For Ir (fcc), runs with PET-OMAD-S in UPET 0.3.1 search for the biaxial strain in the (110) plane that brings the density to 22.27 g/cm³, within 0.10 g/cm³. At settings other than -3, -1.5, 0, +1.5 and +3 %, no runs can be done.

The search begins at 0 %, with a result of 22.74 g/cm³. It is known that stretching a crystal usually lowers its density. With the current value too high, that points to +3 %, and the run there gives 21.70 g/cm³.

By a linear estimate, the target lies at about +1.4 %. Running at the nearest setting, +1.5 %, yields 22.23 g/cm³. This falls within the tolerance, so the search for 22.27 g/cm³ ends with three runs.